### Te (Pm-3m): pressure required for a given Fermi velocity

At which pressure does the Fermi velocity of Te (Pm-3m) come to 16.34 ×10⁵ m/s, within 0.03 ×10⁵ m/s? This is determined by calculations with LDA in CP2K. Only 0, 1, 2 and 4 GPa are available as settings for the runs.

The initial calculation is made at 0 GPa and returns 16.05 ×10⁵ m/s.

With 2 GPa, the next run gives 16.35 ×10⁵ m/s. This follows from the first run, which used the outermost setting and returned a value that was too low, so only one side of the range was left to search.

The search ends here, since the result is close enough to the target. Total: two runs.